**Matching a required electron affinity within films that contain arsenic**

The aim is to find which of 10 films that contain arsenic has an electron affinity of 4.14 eV, to within 0.05 eV. The electron affinity is calculated for one candidate at a time with PBE in GPAW 26.7.0. Earlier calculations give the following band gap for the candidates:

| candidate | crystal structure | film | band gap (eV) |
|---|---|---|---|
| B3AsN2(100) | Imm2 | 4.3 Å | 0.161 |
| In2AsP(11-20) | R3m | 4.3 Å | 1.683 |
| Na3AsS4(001) | P-42_1c | 7.2 Å | 2.167 |
| Al3AsP2(11-20) | P3m1 | 5.9 Å | 0.379 |
| AlGaSbAs(11-20) | R3m | 10.6 Å | 0.564 |
| AlAs(110) | zinc blende | 12.2 Å | 1.030 |
| GaInAsN(11-20) | P3m1 | 5.6 Å | 0.251 |
| GaCuAsCl(010) | Cc | 7.9 Å | 1.157 |
| Ga3AlAs4(010) | Cm | 8.2 Å | 1.113 |
| Al2GaAsP2(010) | Imm2 | 11.7 Å | 1.096 |

In earlier results for films that contain arsenic, those with a larger band gap have mostly had a smaller electron affinity. This trend, which holds for films that contain arsenic, is used to guide the choice.

The search starts with AlAs(110), which gives 4.29 eV. Since this lies above the target, the next candidate is Ga3AlAs4(010), with a larger band gap of 1.113 eV. It gives 3.97 eV. The value is below the target. The next candidate has a smaller band gap: Al2GaAsP2(010), at 1.096 eV, which gives 4.23 eV. Search closed after three runs. On the evidence gathered, the wanted band gap should lie between 1.096 eV and 1.113 eV. None of the candidates not yet calculated falls in that window. Of those calculated, Al2GaAsP2(010) came nearest, at 4.23 eV.